### Finding the share of N replaced by As that gives AlN (wurtzite) a target entropy at 298 K

The task is to find the share of N replaced by As that gives AlN (wurtzite) an entropy at 298 K of 22.83 J/(K·mol of atoms), to within 0.90 J/(K·mol of atoms). The runs use PBEsol in VASP 6.6.1. Calculations are available only at the following settings: 0, 16.7, 66.7, 83.3 and 100 %.

At 83.3 %, the result is 25.27 J/(K·mol of atoms). The result exceeds the target. A second run at 100 %, needed to find the direction, yields 27.94 J/(K·mol of atoms). A straight line through the last two runs reaches the target at about 68 %. The nearest available setting is 66.7 %, which gives 22.32 J/(K·mol of atoms). With this value inside the tolerance, no further runs are needed.